Which of 10 crystals that contain iridium has a density of 7.1 g/cm³, within 0.5 g/cm³? To answer this, the density is calculated for one candidate at a time with PBEsol in VASP.

Listed below is the mean atomic mass of each candidate, known before the search.

| candidate | structure | mean atomic mass (u) |
|---|---|---|
| Al2Ir | P4/mmm | 82.1 |
| Co3Ir | Pmm2 | 92.3 |
| PtIrWMo | Pmm2 | 166.8 |
| AlIr | CsCl type | 109.6 |
| Al8NiRhIr2 | C222 | 63.5 |
| Sr2IrS2O2 | I4/mmm | 66.2 |
| TiNbIr6 | P-6m2 | 161.8 |
| HfNbIr6 | Fm-3m | 178.1 |
| Ir2RuMoSi8 | P2/m | 67.2 |
| AuIrSe2 | R-3m | 136.8 |

For crystals that contain iridium, earlier results indicate that the density is mostly higher where the mean atomic mass is higher. This trend guides the choice.

As a starting point, Sr2IrS2O2 is calculated, giving a density of 6.4 g/cm³. Because the last result is too low, Ir2RuMoSi8 is chosen next for its higher mean atomic mass, 67.2 u. It yields 7.5 g/cm³. Since its value falls within the tolerance, this crystal is the one sought.